We look for the biaxial strain in the (001) plane at which Zr2HfTiO8 (P-1) has a strain normal to the plane of 2.52 %, within 0.20 %. All runs use MACE-MPA-0 in MACE 0.3.16. Calculations can be run at -3, -1.5, +1.5 and +3 % and at no other settings.

Run 1 at -1.5 % gives 1.23 %. It is known that a crystal that is stretched in a plane usually gets thinner across it. With the value too low, the next setting is -3 %, and it gives 2.52 %. The result meets the target of 2.52 % within tolerance, and the search is complete.